For Mg3NF3 (Pm-3m), the question is at which biaxial strain in the (111) plane the band gap reaches 3.31 eV, within 0.02 eV. Calculations with PBE in SIESTA 5.4.2 answer it one run at a time. The calculations can only be carried out at a fixed set of settings, namely -1.2, 0, +1.2 and +2.4 %.

We begin at -1.2 %, which gives 3.57 eV.

The first run already used a setting at one end of the available range, and its result came out too high. That leaves only settings on one side to try, so the next run uses +1.2 %. It gives 3.30 eV.

That result lies within the tolerance, and the search ends here, after two runs.

Interpolated between the runs, the point of exactly 3.31 eV lies near +1.11 %.